The minimum direct gap of crystals of space group P2/m and the search for a match

There are 11 crystals of space group P2/m to choose from. We want one with a minimum direct gap of 0.77 eV, give or take 0.10 eV. Each candidate is calculated in turn with optB88-vdW in SIESTA 5.4.2.

The mean atomic mass of every candidate is already known. The table lists it.

```
candidate,mean atomic mass (u)
HfSeS,97
SnSeS,77
Y6ScInN8,50
BaSrP4O12,30
Pb4TeSeS2,137
CaMgCd2Cl8,48
ZrHfS4,66
TaSbBr8,94
GaCdS2Cl,56
PtSnS4,74
ZrSeS,67
```

For crystals of space group P2/m, earlier results point one way. When the mean atomic mass is higher, the minimum direct gap is mostly smaller. That helps decide which candidate to try.

Pb4TeSeS2 comes first. It gives 0.45 eV.

Too low. HfSeS has a lower mean atomic mass, namely 97 u, so it comes next. It gives 0.81 eV.

So the search has found its crystal. It took two runs.